The aim here is to find the thickness of a film with (010) faces at which the density of states near the Fermi level of Ta2NbN3 (Amm2) reaches 0.50 states/eV per atom, within 0.01 states/eV per atom. This is done with calculations using PBEsol in VASP. Calculations can only be carried out at the following settings: 4.4, 5.9, 7.3 and 8.8 Å.

The value at 4.4 Å, the first setting tried, is 0.97 states/eV per atom. Since the first result was too high and it came from the setting at the very end of the range, the search had to move in the only direction left. This led to 5.9 Å, which gave 0.57 states/eV per atom.

This moved in the right direction, but not by enough. A run further on, at 7.3 Å, gives 0.54 states/eV per atom. The result is closer but still short of the target, so the next run is at 8.8 Å, further in the same direction. It gives 0.51 states/eV per atom. This is within the tolerance of the target, so the search ends here.